For LuTaO4 (P2/c), the strain along [100] under uniaxial stress is changed until the transverse strain comes to -0.74 %, within 0.07 %. Method: PBE. Program: VASP. Runs are available only at -1.5, -0.75, +0.75 and +1.5 %.

The first run is at -1.5 %. It gives 0.71 %.
The value is too high, and a crystal that is stretched in one direction usually shrinks across it. So -0.75 % comes next. It gives 0.36 %.
A straight line through the last two runs reaches the target at about +1.61 %. The nearest setting available is +1.5 %. It gives -0.72 %.
This is within the tolerance. The search ends.